Locating the biaxial strain in the (001) plane at which Cu3Ag3Sn2 (Pm) reaches a set mean nearest-neighbour distance

We search for the biaxial strain in the (001) plane that brings the mean nearest-neighbour distance of Cu3Ag3Sn2 (Pm) to 2.696 Å, allowing 0.001 Å, using PET-OMAD-S in UPET 0.3.1. The setting can take the values -0.75, 0, +0.75 and +1.5 %, and runs at intermediate settings are not possible.

The search begins at 0 %, which gives 2.691 Å. The value so far is too low. Since stretching a crystal usually moves its atoms apart, the next run moves to +1.5 %. It gives 2.699 Å. Drawing a straight line through the last two points gives about +0.94 %. The nearest setting we can use, +0.75 %, yields 2.696 Å. This is within the tolerance, so the search stops here.